### Finding a wanted mean nearest-neighbour distance among crystals of space group I4/mmm

Which of 13 crystals of space group I4/mmm reaches a mean nearest-neighbour distance of 2.8042 Å, within 0.0300 Å? PBEsol calculations in the unnamed code test one candidate at a time.

The mean atomic mass of each candidate is already known:

```
candidate    mean atomic mass (u)
In4Ag3                     111.84
Pd2Mo                      102.93
HfTi3N4                     47.26
SrO2                        39.87
CePd2Si2                    81.83
Sc2Ga4FeGe2                 63.32
BaMn2In2                    95.37
Al12NiAgRh2                 43.51
W2Ge3                      117.11
Al4Cu                       34.29
Co2Si2Ge                    49.33
CaNi2Ge2                    60.54
MoSn2                      111.12
```

Earlier results for crystals of space group I4/mmm show that a higher mean atomic mass mostly goes with a larger mean nearest-neighbour distance, which guides the choice.

CePd2Si2 comes first. Its mean nearest-neighbour distance is 2.5465 Å.

To go up, the next choice is Pd2Mo, whose mean atomic mass of 102.93 u is higher. It gives 2.6963 Å.

Since the result falls short of the target, the next candidate is chosen with a higher mean atomic mass. This is In4Ag3, with a mean atomic mass of 111.84 u, and its calculation yields 2.9759 Å.

Linear estimate: a mean atomic mass of about 106.37 u. Nearest remaining candidate MoSn2 (111.12 u), result 2.8790 Å.

Search closed without a match. The results so far and the search rule place the wanted crystal at a mean atomic mass between 102.93 u and 111.12 u, but none of the untried candidates falls in that range. The closest result was that of MoSn2, at 2.8790 Å.